At which strain along [0001] under uniaxial stress does the mean nearest-neighbour distance of GaTlAsP (P3m1) come to 2.504 Å, within 0.002 Å? We answer this with PBEsol calculations in VASP. The available settings are limited to -2, -1, 0, +1 and +2 %.

Run 1 at 0 % gives 2.489 Å.

So far the result is too low, and stretching a crystal usually moves its atoms apart. The search therefore moves to +1 %, giving 2.497 Å.

A linear estimate from the last two runs puts the target near +1.9 %. We run at +2 %, the closest available setting, and get 2.504 Å.

That lies within tolerance of the target of 2.504 Å. The search ends after three runs.